Searching phosphorus-doped crystals that contain sulfur for a chosen substitution energy

Here the goal is a substitution energy of 1.749 eV, to within 0.040 eV, and the candidates are 9 phosphorus-doped crystals that contain sulfur. Using PET-OMAD-S+D3(BJ) in UPET, we calculate them one at a time. Previous calculations provide a starting point: the distance to the site's neighbours of each candidate, shown here.

```
candidate	crystal structure	defect	mean distance to neighbours (Å)
WS2	P6_3/mmc	P-doped, cell of 24 atoms	2.4322
Hg4Te3S	P-43m	P-doped, cell of 32 atoms	2.4290
Sb2Te2S	P3m1	P-doped, cell of 45 atoms	2.6827
WMo3S8	Pmm2	P-doped, cell of 24 atoms	2.4312
WSeS	P3m1	P-doped, cell of 48 atoms	2.4397
W4SeS7	P3m1	P-doped, cell of 48 atoms	2.4370
WMoSeS3	Pm	P-doped, cell of 24 atoms	2.4264
Mo2SeS3	P3m1	P-doped, cell of 24 atoms	2.4285
Zn3Hg2S5	R3m	P-doped, cell of 30 atoms	2.2941
```

Previous results give us a rule of thumb for phosphorus-doped crystals that contain sulfur. When their distance to the site's neighbours is larger, their substitution energy is mostly lower, and this guides the choice. The search begins with P-doped W4SeS7, giving 0.732 eV. The result is below the target, so we turn to a crystal with a smaller distance to the site's neighbours, namely P-doped Zn3Hg2S5 (2.2941 Å), which gives 2.352 eV. That is too high, so the next pick has a larger distance to the site's neighbours: P-doped WMoSeS3, at 2.4264 Å. It gives 0.923 eV. So the search closes without a find. To reach the target of 1.749 eV, the guiding rule and the numbers gathered so far call for a distance to the site's neighbours between 2.2941 Å and 2.4264 Å. None of the candidates left to try sits there, and the nearest value we saw was 2.352 eV, for P-doped Zn3Hg2S5.